**Finding the biaxial strain in the (100) plane that gives ZrTiO4 (I4_1/amd) a prescribed volume per atom**

Calculations with PBE in VASP 6.6.1 are used to determine the biaxial strain in the (100) plane at which the volume per atom of ZrTiO4 (I4_1/amd) equals 12.79 Å³, within 0.01 Å³. The settings at which a calculation may be performed are restricted to 0, +0.5, +1 and +1.5 %.

The first run, at 0 %, gives 12.56 Å³.

It is known that stretching a crystal usually gives it more volume. With the current value too low, the setting is therefore moved to +0.5 %, and 12.64 Å³ is obtained.

The linear estimate from the last two runs is about +1.44 %. Since +1.5 % is the nearest available setting, it is chosen, and it gives 12.78 Å³.

This is within the tolerance, and the search is ended.

In the table that follows, the runs are reproduced in the sequence in which they were carried out.

```
strain (%)  volume per atom (Å³)
0                          12.56
0.5                        12.64
1.5                        12.78
```